We want a crystal with a volume per atom of 14.447 Å³, within 0.800 Å³, from a list of 13 crystals of space group R-3m. Method: SevenNet-l3i5, program: SevenNet 0.13.0, one candidate per run.

Known mean atomic mass values for the candidates:

| candidate | mean atomic mass (u) |
|---|---|
| YMn2O4 | 37.54 |
| Y3InN4 | 54.70 |
| ZrZn2AuPd4 | 105.58 |
| CoPdSi2Ge2 | 61.13 |
| Sn5Te2S3 | 94.49 |
| Zr4TiO10 | 38.18 |
| ErYAg6 | 112.92 |
| LiHF2 | 11.49 |
| LiCoO2 | 24.47 |
| K4BeP2 | 32.48 |
| AuPd | 151.69 |
| VMoC2 | 42.73 |
| Hf2HC | 92.50 |

In earlier results for crystals of space group R-3m, those with a higher mean atomic mass mostly showed a larger volume per atom. So we lean on the mean atomic mass when choosing.

We started with Zr4TiO10. Its volume per atom comes out at 10.990 Å³.

Too low, so we chose CoPdSi2Ge2, with a higher mean atomic mass of 61.13 u. It gives 15.406 Å³.

From a straight line through the last two results, we'd want a mean atomic mass near 56.15 u. Y3InN4 comes nearest (54.70 u) and gives 14.366 Å³.

This is the crystal we were looking for, found after three runs.